Strain along [100] under uniaxial stress and the minimum direct gap of Al3As2P (I-4m2)

This section determines the strain along [100] under uniaxial stress at which the minimum direct gap of Al3As2P (I-4m2) reaches 1.822 eV, within 0.006 eV. The question is answered by calculations with PBE in VASP. For this purpose, computations are limited to the values -2.25, -1.5, -0.75 and 0 %.

The starting point is 0 %, which gives 1.840 eV. The search began at the edge of the range of settings, where the computed value proved too high. All remaining candidates lie on a single side, and among them -1.5 % is examined next, with a result of 1.764 eV.

With the target bracketed by the runs at -1.5 % and 0 %, an intermediate setting of -0.75 % is tried, giving 1.808 eV. The target of 1.822 eV is bracketed by the results for -0.75 % and 0 %, which are neighbours among the available settings, and neither is within the tolerance. The setting -0.75 % comes nearest, with 1.808 eV, and a straight-line interpolation suggests that the target corresponds to about -0.42 %.

The following table summarizes all runs in the order in which they were performed.

```
strain (%)  minimum direct gap (eV)
0                             1.840
-1.5                          1.764
-0.75                         1.808
```